The task is to find the biaxial strain in the (100) plane that gives Sr2NbAlO6 (P4/mmm) a volume per atom of 11.765 Å³ within 0.030 Å³. Each run is a PBEsol calculation in GPAW. Runs are restricted to the following settings: -3, -2, -1 and 0 %.

The first run is at −3 % and gives 11.445 Å³. So far the value is too low. The next setting follows from the fact that stretching a crystal usually gives it more volume, which points to −2 %. Its result is 11.609 Å³. A straight line through the last two runs reaches the target at about −1.0 %. The nearest available setting is −1 %, which gives 11.777 Å³. That meets the target within the tolerance, and the search ends there.